## Searching crystals that contain aluminium for a target volume per atom

Which of 10 crystals that contain aluminium had a volume per atom of 15.500 Å³, within 0.500 Å³? To find out, we calculated the volume per atom of one candidate at a time, using AM05 in SIESTA.

The table below lists the mean atomic mass of each candidate, which was already known before the search.

```
candidate	mean atomic mass (u)
AlNi (CsCl type)	42.84
AlBO3 (R-3c)	17.16
Al3GaO6 (Cm)	24.67
Al2GaInSb4 (R3m)	90.69
AlGa2P3 (I-4m2)	43.23
Al2Cu (P4/mmm)	39.17
Al2W3 (C2/m)	121.10
CaAl2 (I4/mmm)	31.35
LiAlGe (half-Heusler)	35.52
AlSb (NiAs type)	74.37
```

Our choice was guided by earlier results for crystals that contain aluminium. In those, a higher mean atomic mass had mostly come with a larger volume per atom. Our first calculation was for AlSb, which gave 23.206 Å³. The result was above the target. We therefore picked Al2Cu, with a lower mean atomic mass of 39.17 u, and got 15.902 Å³. Since this matched the target of 15.500 Å³ closely enough, we had found the crystal we wanted.